Using PBEsol in VASP, the work function of 8 films that contain cadmium is calculated one at a time until one comes to 4.50 eV, within 0.01 eV. From earlier calculations, the mean nearest-neighbour distance of each candidate is already known. Here they are:

| candidate | crystal structure | film | mean nearest-neighbour distance (Å) |
|---|---|---|---|
| In2Cd(001) | C2/m | 15.2 Å | 3.11 |
| Mg10Zn3Cd2O15(100) | – | 13 Å, Cd at the surface | 2.07 |
| CdAu(11-20) | R-3m | 10.5 Å | 2.84 |
| Cd3Au3Sn4Sb2(10-10) | – | 12 Å, Sb at the surface | 2.80 |
| Mg2Cd3Ag3(111) | – | 9 Å, Cd at the surface | 2.86 |
| Li5Cd2Pd7(11-20) | – | 10 Å, Cd at the surface | 2.59 |
| BeCdOs4Si2(110) | – | 8 Å, Cd at the surface | 2.47 |
| Cd2Hg3(101) | – | 12 Å, Cd at the surface | 3.08 |

For films that contain cadmium, earlier results suggest that the mean nearest-neighbour distance and the work function mostly move in opposite directions: a larger mean nearest-neighbour distance tends to mean a smaller work function. I chose the candidates with this in mind.

The first calculation, for CdAu(11-20), gave 4.35 eV. Since the result is below the target, I moved to a smaller mean nearest-neighbour distance and took Cd3Au3Sn4Sb2(10-10) (2.80 Å), which gave 4.51 eV. Since that is close enough to 4.50 eV, this crystal is the one the search was meant to find, and the search ends after two runs.